Which biaxial strain in the (0001) plane gives MnFeBr6 (R3) a density of 4.478 g/cm³ within 0.010 g/cm³? Runs with rev-vdW-DF2 in VASP 6.6.1 answer this. Runs are possible only at 0, +1.2, +2.4 and +3.6 %.

The first run, at 0 %, gives 4.646 g/cm³.

It is known that stretching a crystal usually lowers its density. With the value too high, this favours +1.2 %, which gives 4.562 g/cm³.

By a straight line through the last two runs, the target lies at about +2.4 %. Run at +2.4 %, the nearest available: 4.477 g/cm³.

The search is complete after three runs, as this result lies within tolerance.